## The density of crystals of two elements and a search for a target value

I have 10 crystals of two elements to choose from and want one with a density of 6.3 g/cm³, within 0.2 g/cm³. The density is calculated with PBE in VASP, candidate by candidate.

The mean atomic mass of each candidate is already known and is listed below.

| candidate | structure | mean atomic mass (u) |
|---|---|---|
| Al3W | Cu3Au type | 66.2 |
| ZrS2 | P4/mmm | 51.8 |
| Rh2N | P6/mmm | 73.3 |
| Ag3Sb2 | P6/mmm | 113.4 |
| CuSn2 | P-3m1 | 100.3 |
| MnSn2 | I4/mcm | 97.5 |
| Ti4Ta | P-43m | 74.5 |
| Al5P2 | Pmmm | 28.1 |
| MoH5 | F-43m | 16.8 |
| TbMo | rock salt | 127.4 |

Earlier results for crystals of two elements show that those with a higher mean atomic mass mostly have a higher density. I use this to guide my choice.

The first candidate is ZrS2. Its density comes out as 3.2 g/cm³.

That is too low, so I turn to a crystal with a higher mean atomic mass: MnSn2, whose mean atomic mass is 97.5 u. It gives 8.2 g/cm³.

If I draw a straight line through the last two results, the target falls at a mean atomic mass of about 80.1 u. The closest remaining candidate is Ti4Ta, at 74.5 u, and it yields 6.4 g/cm³.

This is the crystal I was looking for, so the search ends here.